Aim: to find which of 9 crystals of three elements has a band gap of 3.33 eV, within 0.10 eV. The band gap is calculated with LDA in GPAW 26.7.0, one candidate at a time. No relaxation was performed at this stage. The structures had already been relaxed with PBEsol. Known mean atomic mass of the candidates:

```
candidate         mean atomic mass (u)
ZrNbN2 (P4/mmm)                     53
ScGa3O6 (R3)                        35
Mg2AsI (P3m1)                       63
CdPb5Te6 (C2/m)                    160
CaMn2Bi2 (P-3m1)                   114
Pb3TeSe2 (Immm)                    151
ZrTiO4 (C2)                         34
ZrPtSi2 (Pmn2_1)                    86
Mg5ZnO6 (Cmmm)                      24
```

For crystals of three elements, previous results show that the band gap is mostly smaller where the mean atomic mass is higher. The next candidate is chosen with this in mind.

First to be calculated is Mg2AsI, with 0.56 eV.

Since the value lies below the target, ZrTiO4 is chosen for its lower mean atomic mass of 34 u. Its result is 3.51 eV.

The last two results, taken on a straight line, point to a mean atomic mass of about 36 u. The next candidate is therefore ScGa3O6 (35 u), giving 3.31 eV.

The result matches the target of 3.33 eV, so this crystal is the one looked for, found after three runs.